Using VASP with r2SCAN, the minimum direct gap was computed candidate by candidate to find which of 11 crystals that contain tin comes to 3.4 eV within 0.1 eV. Listed below is the formation energy for each candidate, as known from earlier calculations.

<table>
<tr><th>candidate</th><th>structure</th><th>formation energy (eV/atom)</th></tr>
<tr><td>MgIn2SnO6</td><td>P-6m2</td><td>-1.9193</td></tr>
<tr><td>HfZn2SnO6</td><td>R3</td><td>-2.3650</td></tr>
<tr><td>SnPb7Se4S4</td><td>Cmmm</td><td>-0.6490</td></tr>
<tr><td>HfSnO4</td><td>Pnc2</td><td>-2.8808</td></tr>
<tr><td>HfSn3O8</td><td>C222</td><td>-2.3245</td></tr>
<tr><td>SnPb4Se2S3</td><td>I4mm</td><td>-0.6183</td></tr>
<tr><td>K2GeSnI6</td><td>Pm</td><td>-1.0541</td></tr>
<tr><td>ZrSnPb2O6</td><td>Fm-3m</td><td>-2.1725</td></tr>
<tr><td>SiGe2Sn</td><td>I-42d</td><td>0.0388</td></tr>
<tr><td>SnPb3S4</td><td>Cmmm</td><td>-0.6021</td></tr>
<tr><td>Li2CdSnS4</td><td>I-42m</td><td>-1.0254</td></tr>
</table>

In earlier results for crystals that contain tin, a higher formation energy usually came with a smaller minimum direct gap. Candidates were selected with this in mind. The search opens with SnPb4Se2S3, whose minimum direct gap comes out at 0.2 eV. Below target. Next is HfSnO4, chosen for its lower formation energy (-2.8808 eV/atom), with the result 3.8 eV. Next, HfZn2SnO6 is chosen, since its formation energy of -2.3650 eV/atom lies nearest to -2.6294 eV/atom, where a straight line through the last two results meets the target. It gives 3.4 eV. Because this result lies within the tolerance, this crystal is the one sought, identified after three runs.